Calculations with PBE in VASP 6.6.1 are used to find out at which biaxial strain in the (0001) plane the density of TaP (WC type) equals 11.209 g/cm³, to within 0.030 g/cm³. Calculations are possible at -1.2, 0, +1.2 and +2.4 %. Settings in between these values are not covered.

The starting point is 0 %, and the result there is 11.046 g/cm³. A result that is too low can be corrected with a known relation, namely that stretching a crystal usually lowers its density. Following it, the search continues at -1.2 %, which gives 11.216 g/cm³. This value matches 11.209 g/cm³ within the tolerance, which ends the search.